Goal: find the pressure at which the volume per atom of TiPt (CsCl type) reaches 14.857 Å³, within 0.030 Å³. Calculations with PBEsol in Quantum ESPRESSO. The available settings are 0, 3, 6 and 9 GPa, and no others can be run.

First run at 3 GPa gives 15.245 Å³. As pressure lowers the volume per atom, a value that is too high calls for a step toward 6 GPa. That run gives 15.043 Å³. Drawing a line through the last two results gives about 8.8 GPa. At 9 GPa the result is 14.854 Å³. This result is close enough to 14.857 Å³, and the search ends.